**Search for the strain along [001] under uniaxial stress that yields a specified volume per atom in Sn2SeS (Pmm2)**

For Sn2SeS (Pmm2), the strain along [001] under uniaxial stress is sought at which a volume per atom of 27.01 Å³ is obtained, with a tolerance of 0.02 Å³. All runs were carried out with PBE in VASP 6.6.1. The settings accessible to the calculations are restricted to -1.5, -0.75, 0, +0.75 and +1.5 %.

Starting at -1.5 %, the calculation yields 26.70 Å³. It is known that stretching a crystal usually gives it more volume. With the value so far too low, 0 % was therefore calculated next, giving 26.90 Å³.

A linear estimate from the last two runs places the target at about +0.83 %. The calculation is therefore performed at +0.75 %, the closest available setting, and yields 27.01 Å³. This result meets the target within the tolerance. The search was accordingly concluded, three runs having been made in all.

In the following table, every run described above is reported in the order of execution.

| strain (%) | volume per atom (Å³) |
|---|---|
| -1.5 | 26.70 |
| 0 | 26.90 |
| 0.75 | 27.01 |